# Finding the pressure that gives Ti3Bi4O12 (I4/mmm) a chosen band gap

Here the task is to find the pressure that brings the band gap of Ti3Bi4O12 (I4/mmm) to 4.263 eV, with a tolerance of 0.020 eV. The runs are done with r2SCAN0 in VASP. The crystal structures had been relaxed beforehand with a different method, r2SCAN. The runs I have available cover 0, 2.5, 5 and 7.5 GPa and nothing in between.

At 0 GPa I obtain 3.940 eV.
Since the first run sat at the edge of the range and fell short, I can only move in one direction. I take 5 GPa and obtain 4.257 eV.
This is close enough to the target of 4.263 eV, and the search ends after two runs.